# Searching crystals of space group P-3m1 for a chosen band gap

Among 8 crystals of space group P-3m1, one was sought with a band gap of 1.020 eV, within 0.100 eV. The r2SCAN+D4 calculations, run in VASP 6.6.1, took one candidate at a time.

Below are the candidates together with their volume per atom, as found in earlier calculations.

| candidate | volume per atom (Å³) |
|---|---|
| Lu2SO2 | 15.378 |
| CdH2O2 | 9.794 |
| CaMg2As2 | 23.066 |
| SrMg2As2 | 24.775 |
| Ga2TeSe | 27.702 |
| MgH2O2 | 7.778 |
| BiSe | 30.148 |
| BaMg2As2 | 26.710 |

This rule held for crystals of space group P-3m1 in earlier results: those with a larger volume per atom mostly had a smaller band gap. It shaped the order of the search. MgH2O2 was calculated first. Its band gap came to 5.306 eV. Since the value was above the target, BiSe was tried next, with a larger volume per atom of 30.148 Å³. The result was 0.000 eV. A straight line through the last two results put the target at a volume per atom of about 25.848 Å³. Of the remaining candidates, BaMg2As2 came nearest, with 26.710 Å³, and it gave 1.427 eV. The last two points, on a straight line, placed the target at a volume per atom of about 27.691 Å³. Among those left, Ga2TeSe with 27.702 Å³ came closest. Its result was 0.966 eV. The match was close enough to 1.020 eV, and the search among the crystals ended with this one.